Adjusting strain along [001] under uniaxial stress to obtain a given mean nearest-neighbour distance for Ba2ZrSnO6 (P4/mmm)

For Ba2ZrSnO6 (P4/mmm), we seek the strain along [001] under uniaxial stress that brings the mean nearest-neighbour distance to 2.2504 Å, allowing a deviation of 0.0008 Å. The values come from LAMMPS 22 Jul 2025 calculations with rigid-ion Morse. Calculations are available at -1.5, 0, +1.5 and +3 % and at no other settings.

The first run, at 0 %, gives 2.2415 Å. So far the result is too low. It is known that stretching a crystal usually moves its atoms apart, and this points the search toward +3 %. The value there is 2.2524 Å. Bracketed by the runs at 0 % and +3 %, the target is to be sought between these settings. A run at +1.5 % gives 2.2505 Å. Since this falls within the tolerance, the search is complete. If the runs are interpolated, the setting for exactly 2.2504 Å comes out at about +1.48 %.